Our target is a minimum direct gap of 0.48 eV, with a tolerance of 0.10 eV, somewhere among 10 crystals of space group C2/m. We calculate the candidates one by one with PBE in GPAW. Earlier calculations give the formation energy of each candidate, listed in the table below.

| candidate | formation energy (eV/atom) |
|---|---|
| Zn2P2O7 | -1.891 |
| TaAlO4 | -2.897 |
| Ge8Te3Se2S3 | -0.143 |
| Y2Sc3AlN6 | -1.594 |
| Sr2P2CCl2 | -1.195 |
| Sr2TiSnO6 | -2.656 |
| As4TeSeO4 | -0.497 |
| Ba2LaNbO6 | -3.007 |
| Cs2CuAgO2 | -0.859 |
| Na2TaNbN4 | -0.839 |

Among crystals of space group C2/m, a higher formation energy has mostly gone with a smaller minimum direct gap in earlier results, and the search uses this to choose the next candidate. The first candidate is Ba2LaNbO6, and its minimum direct gap comes out as 3.22 eV. The target lies below this result, so the search continues with Sr2P2CCl2, which has a higher formation energy of -1.195 eV/atom. It yields 1.72 eV. Too high, so we choose a higher formation energy. The next candidate is As4TeSeO4 (-0.497 eV/atom), which gives 0.44 eV. Its result is within the tolerance, so the search stops here with this crystal as the answer.